Screening crystals of four elements for density

Which of 11 crystals of four elements has a density of 7.1 g/cm³, to within 0.1 g/cm³? The density is obtained candidate by candidate from PET-MAD-S 1.6 calculations in UPET.

Already known for all candidates is the mean atomic mass, shown in the table below.

| candidate | structure | mean atomic mass (u) |
|---|---|---|
| PtGe4Te3Se2 | Cm | 102.6 |
| TiTaAlRu | P4mm | 89.2 |
| YSc2AlN4 | C2/m | 32.7 |
| TiZnTl2S4 | C2/m | 81.3 |
| Mg3Zn5CdSe9 | P31m | 67.9 |
| HfSi5Ge2C4 | Pmm2 | 42.7 |
| RbCdGeAs2 | P-1 | 84.1 |
| SiGePb4C2 | Pm | 119.2 |
| BeCdSeS | Pmm2 | 58.1 |
| AlGa2AsN2 | P3m1 | 44.9 |
| Ga4SbAs2P | Pm | 72.7 |

In earlier work on crystals of four elements, crystals with a higher mean atomic mass were mostly found to have a higher density. The search uses this tendency to select candidates. The search begins with TiZnTl2S4, whose density comes out as 6.1 g/cm³. A result below the target calls for a crystal with a higher mean atomic mass. The next candidate, PtGe4Te3Se2 (102.6 u), gives 7.1 g/cm³. The result matches the target of 7.1 g/cm³ within the tolerance, so this is the crystal that was looked for.